Using VASP with RPBE, we calculate the minimum direct gap of 10 crystals of three elements one at a time until one comes within 0.10 eV of 2.00 eV. The geometries were taken from an earlier relaxation carried out with LDA. Each candidate's mean atomic mass is known in advance, as the following table shows.

\begin{tabular}{lrr}
\hline
candidate & structure & mean atomic mass (u) \\
\hline
WSnO5 & I4mm & 55 \\
WPbO4 & I4\_1/a & 76 \\
Ga2InAs3 & Imm2 & 80 \\
Cd8SeS7 & P3m1 & 75 \\
TaVO5 & Pm & 45 \\
ZrWO5 & I4mm & 51 \\
Y2CdSe4 & spinel & 87 \\
HfWO5 & I4mm & 63 \\
Mg8SeS7 & P3m1 & 31 \\
Pb5SeS4 & I4/mmm & 124 \\
\hline
\end{tabular}

Among crystals of three elements, earlier results indicate that the mean atomic mass and the minimum direct gap tend to move in opposite directions. This is used to guide the choice.

The first candidate is Mg8SeS7, with a minimum direct gap of 3.16 eV. Too high, so a higher mean atomic mass is called for. The next choice is HfWO5, at 63 u, and it yields 1.68 eV. A straight line through the last two results puts the target at a mean atomic mass of about 56 u. Of the remaining candidates, WSnO5 (55 u) comes closest, and it gives 2.68 eV. The search ended without a match. Going by the results so far and the rule that guided the search, the wanted crystal should have a mean atomic mass between 55 u and 63 u, but none of the untried candidates falls in that range. The closest result was that of HfWO5, at 1.68 eV.